The aim is to find the biaxial strain in the (0001) plane at which BN (P6_3/mmc) has a band gap of 4.96 eV, within 0.02 eV. Method: G0W0@PBEsol in VASP. The crystal structures were relaxed beforehand with rVV10. The available settings are 0, +1.2, +2.4 and +3.6 %, and no others can be run.

A run at 0 % yields 5.23 eV.

Starting at the extreme setting left a value that is too high. Every remaining setting lies on one side. The next run uses +2.4 % and gives 4.97 eV.

That result is close enough to 4.96 eV. The search stops after two runs.